Which of the crystals of two elements has the required density

Which of 10 crystals of two elements has a density of 8.56 g/cm³, within 0.20 g/cm³? To answer this, we calculate the density of one candidate after another with HSE06+D3(BJ) in the unnamed code.

The known values of the mean atomic mass for the candidates are given in the following table.

| candidate | mean atomic mass (u) |
|---|---|
| GaS (R3m) | 50.89 |
| ZnO (rock salt) | 40.69 |
| TaO2 (CdI2 type) | 70.98 |
| NbO2 (Cm) | 41.63 |
| PdSe2 (Fd-3m) | 88.12 |
| HC2 (P2_1/c) | 8.34 |
| HgSe (P3_221) | 139.78 |
| SnS2 (CdI2 type) | 60.94 |
| CdO (rock salt) | 64.20 |
| Te2S (Fmmm) | 95.75 |

Since earlier results for crystals of two elements show that a higher mean atomic mass mostly accompanies a higher density, we let the mean atomic mass guide the choice.

For TaO2, the first candidate, the density is found to be 9.78 g/cm³.

As the result is too high, we proceed to GaS, whose mean atomic mass of 50.89 u is lower. The calculation gives 4.06 g/cm³.

A straight line through the last two results puts the target at a mean atomic mass of about 66.70 u. Of the remaining candidates, CdO comes nearest (64.20 u), and it gives 8.43 g/cm³.

This crystal is therefore the one sought, and the search ends here.